What thickness of a film with (010) faces brings Al4Sb3As (Cm) to the wanted ionisation energy

We look for the thickness of a film with (010) faces that brings the ionisation energy of Al4Sb3As (Cm) to 5.282 eV, allowing a deviation of 0.020 eV. Each run uses TPSS in VASP 6.6.1. The crystal structures were relaxed beforehand with PBEsol. The available settings are 4.3, 6.4, 8.6 and 10.7 Å, and no other values can be run.

A first run is made at 6.4 Å, and it gives 5.021 eV. Since the result is too low and one point alone does not give a direction, a second run follows at 10.7 Å. The result is 4.975 eV. Since the result moved away from the target, the next setting is 4.3 Å, in the opposite direction. It gives 5.277 eV. The search is therefore complete after three runs, with the result within the tolerance.